Adjusting thickness of a film with (11-20) faces to reach a chosen work function in TaN (WC type)

Goal: a work function of 4.49 eV (tolerance 0.01 eV) for TaN (WC type), by adjusting the thickness of a film with (11-20) faces. Method: optB88-vdW in CP2K. The geometries come from a prior relaxation with r2SCAN. Calculations can be carried out at 4.4, 5.9, 7.3 and 8.8 Å and at no other setting.

Starting point: 5.9 Å, result 4.69 eV. With the value too high and only one run done, I chose 4.4 Å as a probe. It gave 4.48 eV. The result lies within the tolerance of the target, so no further runs are needed.